**Finding the thickness of a film with (100) faces that sets the mean nearest-neighbour distance of TaWO4 (Cmmm)**

We look for the thickness of a film with (100) faces at which TaWO4 (Cmmm) has a mean nearest-neighbour distance of 1.9585 Å. A deviation of up to 0.0010 Å is accepted. Each run is a PBEsol calculation with VASP. Only the settings 3.5, 7, 10.5 and 14 Å are available for runs.

Starting point: 10.5 Å. This gives 1.9694 Å. We are above the target. With one point the direction is unclear, so the next run is at 3.5 Å. It yields 1.9544 Å. The runs at 3.5 Å and 10.5 Å lie on either side of the target. A run at 7 Å, between them, gives 1.9580 Å. The result falls within the tolerance. The search is done, with three runs in total.